## Crystals of space group R3 screened by formation energy

Goal: a formation energy of -2.06 eV/atom, with a tolerance of 0.05 eV/atom. Candidates: 8 crystals of space group R3. Method: PBEsol in VASP 6.6.1, one crystal per run.

Candidates with their known mean atomic mass:

```
candidate	mean atomic mass (u)
AlFeBi2O6	59.7
KLiTa2Se6	88.2
Ni3IrSi4	60.1
MgTiBi2S6	68.2
LaScAlBiO6	51.6
Na2GeTeO6	34.2
ZnIn2SnO6	51.0
BaNbFe2O6	43.8
```

For crystals of space group R3, a higher mean atomic mass has mostly come with a higher formation energy in earlier results, and the choice uses this.

1. To begin, KLiTa2Se6 was calculated. It gives -0.73 eV/atom.
2. To bring the value down, the next candidate has a lower mean atomic mass: AlFeBi2O6 (59.7 u). It returns -1.72 eV/atom.
3. A straight line through the last two results puts the target at a mean atomic mass of about 49.9 u. Closest among those left is ZnIn2SnO6 (51.0 u), which gives -1.64 eV/atom.
4. Against the tendency, ZnIn2SnO6 landed further from the target. Clearly mean atomic mass alone does not decide. To bring the value down, the next candidate has a lower mean atomic mass: BaNbFe2O6 (43.8 u). It returns -2.09 eV/atom.

That matches -2.06 eV/atom within the tolerance, so this is the crystal.